**Tuning the volume per atom of Ta3FeS6 (P6_322) through the strain along [0001] under uniaxial stress**

The aim of this part of the work was to locate the strain along [0001] under uniaxial stress for which the volume per atom of Ta3FeS6 (P6_322) equals 15.770 Å³ within a tolerance of 0.008 Å³. The calculations were carried out with PBEsol in the unnamed plane-wave code. Since runs are possible only at -1.5, -1, -0.5 and 0 %, the answer is restricted to these values.

We began at 0 %, where the calculation yields 15.872 Å³.
It is known that stretching a crystal usually gives it more volume. As the current result was too high, this pointed to −0.5 % as the next setting, and the run there gave 15.820 Å³.
Drawing a straight line through the last two points suggests that the target is reached at roughly −0.98 %. At the nearest available setting, −1 %, the calculation yields 15.770 Å³.
This value lies within the tolerance, so the search was complete after three runs.